# Screening of gold-doped crystals by change in volume per atom

Of 17 gold-doped crystals, the one whose change in volume per atom equals 1.503 % to within 0.100 % is to be identified. Calculations are done singly, with PET-OMat-S using UPET. The distance to the site's neighbours of each candidate is known from earlier calculations and is listed below.

| candidate | crystal structure | defect | mean distance to neighbours (Å) |
|---|---|---|---|
| TiZn2O4 | P4_322 | Au-doped, cell of 28 atoms | 2.32 |
| NiCuSi | half-Heusler | Au-doped, cell of 24 atoms | 2.46 |
| Ti | hcp | Au-doped, cell of 36 atoms | 2.92 |
| Nb3Ir | Pm-3n | Au-doped, cell of 32 atoms | 2.93 |
| NiPd | WC type | Au-doped, cell of 36 atoms | 2.75 |
| Zn5SeS4 | R3m | Au-doped, cell of 30 atoms | 2.52 |
| ZnGaTlO4 | R3m | Au-doped, cell of 28 atoms | 2.18 |
| ZrPd7As2 | I4/mmm | Au-doped, cell of 30 atoms | 2.87 |
| ZrNi5 | F-43m | Au-doped, cell of 24 atoms | 2.85 |
| CoSi2 | fluorite | Au-doped, cell of 24 atoms | 2.52 |
| Zr2Cu | I4/mmm | Au-doped, cell of 27 atoms | 3.03 |
| CoPdSi4 | P4/mmm | Au-doped, cell of 24 atoms | 2.57 |
| TiPd2 | I4/mmm | Au-doped, cell of 27 atoms | 2.94 |
| CoNi3Si8 | Pm-3m | Au-doped, cell of 24 atoms | 2.51 |
| MgTiGeO5 | Amm2 | Au-doped, cell of 48 atoms | 2.32 |
| MnZn | CsCl type | Au-doped, cell of 32 atoms | 2.70 |
| TiPtGe | half-Heusler | Au-doped, cell of 24 atoms | 2.64 |

For gold-doped crystals, previous results indicate that the change in volume per atom is mostly smaller when the distance to the site's neighbours is larger. This is used to order the candidates. The first calculation, for Au-doped ZrPd7As2, yielded 0.759 %. The value lies below the target. The next calculation was for Au-doped NiPd, which has a smaller distance to the site's neighbours (2.75 Å), and the result was 1.442 %. This identifies the crystal in question, and no further candidates were examined.